Our aim is to find the pressure at which SiGe (zinc blende) has an elastic constant C12 of 62.0 GPa, within 1.0 GPa. To this end we carry out a series of PET-OMAD-S calculations in UPET. In answering this, we are restricted to the settings at which a run can be made, namely 0, 1.5, 3, 4.5 and 6 GPa.

The search opens with a run at 4.5 GPa, which gives 75.1 GPa. That lies above the target. With only one run we do not yet know which way to move, so we add a run at 3 GPa, which yields 68.3 GPa. The straight line through the two most recent runs crosses the target at about 1.6 GPa. Taking the closest available setting, 1.5 GPa, we find 61.5 GPa. Since this is within the tolerance of the target, the search ends at this point.